# Target maximum gap near the Fermi level in point defects in crystals that contain boron

Among 16 point defects in crystals that contain boron, one with a maximum gap near the Fermi level of 3.086 eV, within 0.100 eV, is sought. The maximum gap near the Fermi level is obtained with r2SCAN in VASP, one candidate per run. The table lists the distance to the site's neighbours of each candidate, taken from earlier calculations.

```
candidate  crystal structure                      defect  mean distance to neighbours (Å)
BP                  wurtzite                    2.78% Sn                            2.331
InBO3                   R-3c                      25% Si                            1.585
Mg3BN3              P6_3/mmc   F-doped, cell of 42 atoms                            1.973
AlBP2                   P3m1  Ge-doped, cell of 36 atoms                            2.452
B2PN                   P-4m2                    6.25% Si                            1.963
B6AsP5                    Cm   S-doped, cell of 24 atoms                            2.011
GaBP2                  P-4m2                      25% Si                            2.260
Ba2MgB2O6               R-3m                      25% Si                            1.609
BPO4                     I-4  Ge-doped, cell of 30 atoms                            1.904
AlBN2                   P3m1                      25% Si                            1.873
Al3BAs2P2               P3m1  Si-doped, cell of 32 atoms                            2.262
B3As2P                  Imm2  Se-doped, cell of 30 atoms                            2.119
Al2GaBP4                Pmm2  Si-doped, cell of 32 atoms                            2.333
Al2BP3                  P3m1  Pb-doped, cell of 24 atoms                            2.600
NaCaBO3                 C2/c                    5.56% Cl                            1.983
LuScB2S6                 R-3   Y-doped, cell of 40 atoms                            2.744
```

The candidates are point defects in crystals that contain boron. For such point defects in crystals that contain boron, earlier results link a larger distance to the site's neighbours with a smaller maximum gap near the Fermi level in most cases. The choice relies on this link.

1. For the first candidate, Pb-doped Al2BP3, the maximum gap near the Fermi level comes out as 0.570 eV.
2. To bring the value up, AlBN2 with 25% Si is calculated next, with a smaller distance to the site's neighbours of 1.873 Å. It yields 3.025 eV.

With this result the target of 3.086 eV is met, and the search stops after two runs.